The aim was a volume per atom of 17.3 Å³ for In3Cu2Ag5 (Pm), within 0.1 Å³, by adjusting the pressure. All runs were r2SCAN calculations in the unnamed code. The calculations can only be run at 0, 1.5, 3 and 6 GPa.

The first run, at 0 GPa, gave 18.5 Å³. So far the value had come out too high. As pressure lowers the volume per atom, the sensible next step was 3 GPa, and that run gave 17.8 Å³. Going by a straight line through the two most recent runs, the target should lie near 5.1 GPa. I used the nearest available setting, 6 GPa, which gave 17.3 Å³. That falls within the tolerance, so no further runs were needed.